**Selection among crystals of space group I-4m2 that contain phosphorus by estimated Vickers hardness**

The search covers 11 crystals of space group I-4m2 that contain phosphorus. Target: an estimated Vickers hardness of 4.23 GPa, tolerance 0.07 GPa. Each candidate is calculated separately with GFN1-xTB in tblite.

For each candidate, volume per atom is already available from earlier calculations:

```
candidate  volume per atom (Å³)
B3PN2                     7.797
AlIn2AsP2                24.776
AlGa2AsP2                22.451
Al2GaAsP2                21.791
Al3As2P                  21.525
GaIn2AsP2                25.197
Al3AsP2                  21.464
AlIn2P3                  24.561
Ga5As4P                  23.697
Al5AsP4                  21.475
AlGa2As2P                22.674
```

Earlier results for crystals of space group I-4m2 that contain phosphorus show that a larger volume per atom mostly goes with a lower estimated Vickers hardness. This guides the choice among crystals of space group I-4m2 that contain phosphorus.

Candidate 1: Ga5As4P. Result: 4.53 GPa. Since the value exceeds the target, AlIn2P3 is chosen next for its larger volume per atom of 24.561 Å³. Result: 4.20 GPa. The target of 4.23 GPa is met by this crystal, and the search stops here.